**Finding the right biaxial strain in the (110) plane for a chosen mean nearest-neighbour distance in HgTe (zinc blende)**

The goal is a mean nearest-neighbour distance of 2.860 Å for HgTe (zinc blende), give or take 0.001 Å. The question is what biaxial strain in the (110) plane gets there. We use r2SCAN-L calculations in VASP to find out. Runs were possible at a fixed set of settings only. These were -3, -2, -1 and 0 %.

We start at 0 %. The result is 2.871 Å. The search tries -2 % next and gets 2.850 Å. The reason for this choice is simple. The value was too high, and stretching a crystal usually moves its atoms apart.

A linear estimate puts the target at roughly -1.0 %. We try -1 %, the nearest setting, and get 2.860 Å. The value is within the tolerance. No further runs are needed.